Finding the pressure at which NbAlRu2 (Heusler) reaches the wanted lattice parameter a

Goal: the pressure at which the lattice parameter a of NbAlRu2 (Heusler) reaches 6.089 Å, within 0.002 Å. Calculations with PBEsol in VASP answer this. Calculations can be run at 0, 1.5, 3 and 4.5 GPa and at no other settings.

At 0 GPa, the first run gives 6.123 Å. The value so far is too high. Since pressure usually shortens the lattice parameters, the next run used 1.5 GPa, which gave 6.111 Å.

A linear estimate from the last two runs puts the target near 4.2 GPa. We run at 4.5 GPa, the closest available setting, and get 6.088 Å. The result meets the target of 6.089 Å within tolerance, and the search is complete.